## Tuning the volume per atom of Si3GeO8 (Immm) by biaxial strain in the (001) plane

For Si3GeO8 (Immm) I looked for the biaxial strain in the (001) plane that gives a volume per atom of 8.47 Å³, accepting a deviation of up to 0.02 Å³. The calculations were done with PBEsol in Quantum ESPRESSO 7.5. The settings open to me are 0, +0.75, +1.5 and +2.25 %. Nothing in between can be run.

Starting point: 0 %, with a result of 8.25 Å³.

The value so far is too low. Since stretching a crystal usually gives it more volume, I moved to +1.5 %, which gave 8.46 Å³.

That is within tolerance, so I stopped there.